Finding the pressure that gives IrO2 (rutile) the shortest interatomic distance we want

The question was at which pressure the shortest interatomic distance of IrO2 (rutile) reaches 1.963 Å, within 0.002 Å. I answered it with PBE calculations in the unnamed code. Runs are possible at -2, -1, 0, 0.3, 0.7, 1.5, 3, 5 and 10 GPa and at no setting in between.

First I tried 10 GPa and got 1.950 Å. With the current value too low, and given that pressure usually brings the atoms closer together, the sensible next step was 1.5 GPa. It produced 1.971 Å. From a linear estimate through the last two runs, the target should be at about 4.74 GPa. At 5 GPa, the nearest available setting, the result was 1.962 Å. Since that falls inside the tolerance, no further runs were needed. In total it took three runs.